# Matching a required volume per atom within a set of crystals that contain oxygen

This search looked for a crystal among 10 crystals that contain oxygen whose volume per atom was 10.8 Å³ to within 0.4 Å³. Each candidate was calculated separately with PBE in VASP.

Values of mean atomic mass, available in advance for all candidates, are listed here.

```
candidate  structure  mean atomic mass (u)
InCdS2O       P4/mmm                 61.47
SnO             Pmmn                 67.35
HfNb2O5       P4/mmm                 55.54
InCdS3O4       P-43m                 43.05
Mg2Ti3O3       Pm-3m                 30.03
Ga2Ge3O       P4/mmm                 62.22
Li2TiO2       P6/mmm                 18.75
TeO5            Cmmm                 34.60
SnPb2O3           Pm                 96.85
SnPb2O3       P6/mmm                 96.85
```

In earlier results for crystals that contain oxygen, a larger volume per atom was mostly found where the mean atomic mass was higher. This trend guided the search.

The first calculation, for SnPb2O3 (P6/mmm), gave 19.0 Å³. Since the last result exceeded the target, InCdS3O4 was tried next, as its mean atomic mass of 43.05 u was lower. It gave 17.3 Å³. Being too high, the value called for a crystal with a lower mean atomic mass. Li2TiO2, at 18.75 u, was chosen and gave 9.8 Å³. A straight line through the last two results gave about 21.99 u for the mean atomic mass at the target. The candidate left closest to this was Mg2Ti3O3, at 30.03 u, and it gave 12.4 Å³. Outcome of the search: no match. Following the results and the rule used to choose candidates, the mean atomic mass of the wanted crystal was expected to lie between 18.75 u and 30.03 u. No untried candidate was in that window. The closest value, 9.8 Å³, came from Li2TiO2.